## Screening of crystals of two elements for a target maximum zone-centre phonon frequency without LO shift

This section describes a search among 10 crystals of two elements for a maximum zone-centre phonon frequency without LO shift of 405.4 cm⁻¹ (tolerance 40.0 cm⁻¹). Candidates were calculated sequentially with vdW-DF3-opt2 in Quantum ESPRESSO 7.5.

Each candidate's mean nearest-neighbour distance is already known from earlier calculations, and the values are tabulated as follows.

| candidate | mean nearest-neighbour distance (Å) |
|---|---|
| NiPt (CsCl type) | 2.5601 |
| AlNi (CsCl type) | 2.4885 |
| ZnS (wurtzite) | 2.3331 |
| Zr3C2 (P-3m1) | 2.2793 |
| TiS2 (rutile) | 2.3648 |
| AlRu (CsCl type) | 2.5882 |
| SiS2 (CdI2 type) | 2.3188 |
| CO (P2_13) | 1.1344 |
| BN (Fmm2) | 1.4494 |
| MoB (Cmcm) | 2.0796 |

Previous results for crystals of two elements show a general tendency for the maximum zone-centre phonon frequency without LO shift to be lower when the mean nearest-neighbour distance is larger, and candidates were chosen with this in mind. The first candidate is MoB, for which the maximum zone-centre phonon frequency without LO shift comes out at 683.8 cm⁻¹. As the result exceeds the target, we turned to SiS2, whose mean nearest-neighbour distance is larger (2.3188 Å). The calculated value is 559.5 cm⁻¹. This is too high, so a crystal with a larger mean nearest-neighbour distance was chosen next: AlNi, with a mean nearest-neighbour distance of 2.4885 Å. It gives 295.7 cm⁻¹. Joining the last two points by a straight line suggests a mean nearest-neighbour distance of roughly 2.4179 Å. We therefore calculated TiS2 (2.3648 Å), the closest of those left, obtaining 399.1 cm⁻¹. This crystal is therefore the one sought, and the search ends here.